Among 11 crystals of space group R3m, the one with an effective electron mass of 0.11 mₑ, within 0.02 mₑ, is sought. The effective electron mass is calculated for one candidate at a time, with PBE in Quantum ESPRESSO 7.5.

The band gap of each candidate is known from earlier calculations. The values are listed below.

```
candidate    band gap (eV)
Al4As3P                1.4
Al4InSb5               0.6
KNaLi2I2Cl2            3.4
Sc2AlGaN4              0.8
Sr2ClF3                5.8
SrTiO3                 2.2
Ca2ClF3                5.9
Zn6HgTe7               0.4
Al4BiAs3O12            3.4
MgZn6Se7               1.2
CuSbSO                 0.6
```

The choice is guided by earlier results for crystals of space group R3m. In these, a larger band gap mostly went with a larger effective electron mass.

A first calculation is made for KNaLi2I2Cl2. It gives 0.40 mₑ. The value is too high. The next candidate, MgZn6Se7, has a smaller band gap (1.2 eV). For it, 0.10 mₑ is obtained. The crystal sought has therefore been found.